## The share of P replaced by As at which Ca2PI (R-3m) reaches the target mean nearest-neighbour distance

For Ca2PI (R-3m), the mean nearest-neighbour distance is to be brought to 2.962 Å, within 0.003 Å, by varying the share of P replaced by As. Calculations with PET-OMAD-S in UPET supply the values. The accessible settings are limited to 0, 33.3, 66.7 and 100 %.

The search begins at 100 %, which gives 3.000 Å. A value too high at the extreme setting leaves settings on one side only. Of these, 66.7 % comes next. Its result is 2.961 Å. The search ends here, after two runs. The result is within the tolerance.